Finding one of the crystals that contain silicon with the wanted mean nearest-neighbour distance

Using r2SCAN in GPAW, we searched among 10 crystals that contain silicon for one whose mean nearest-neighbour distance is 2.6146 Å, allowing a deviation of 0.0300 Å, and calculated the candidates one by one.

The mean atomic mass of every candidate is already known and is listed in the table below.

\begin{tabular}{lrr}
\hline
candidate & structure & mean atomic mass (u) \\
\hline
HfTaSi & Ima2 & 129.17 \\
NiRuSi2 & P4/mmm & 53.98 \\
SiP2C & P2/m & 25.51 \\
SiGe2 & Cmcm & 57.78 \\
CoRuSi2 & P4/mmm & 54.04 \\
HfMoSi2 & Pmm2 & 82.65 \\
ZrWSi2 & Pmmm & 82.81 \\
Li2SiN2 & I4/mmm & 14.00 \\
HfSiGe & Fdd2 & 93.07 \\
NiPtSi2 & Pmn2\_1 & 77.49 \\
\hline
\end{tabular}

Among crystals that contain silicon, a higher mean atomic mass has generally gone together with a larger mean nearest-neighbour distance in earlier results, so the search was steered accordingly.

Our starting point was HfTaSi, for which the calculation gave 2.6555 Å.

This is too high, so we turned next to a crystal with a lower mean atomic mass, namely HfSiGe, whose mean atomic mass is 93.07 u. It gave 2.6680 Å.

The result for HfSiGe moved away from the target, contrary to the rule of thumb, so the mean atomic mass is evidently not all that counts. We continued the search from there. Since the value lay above the target, the next candidate was ZrWSi2, which has a lower mean atomic mass of 82.81 u, and its calculation returned 2.6319 Å.

The search therefore stopped with this crystal as the one being looked for.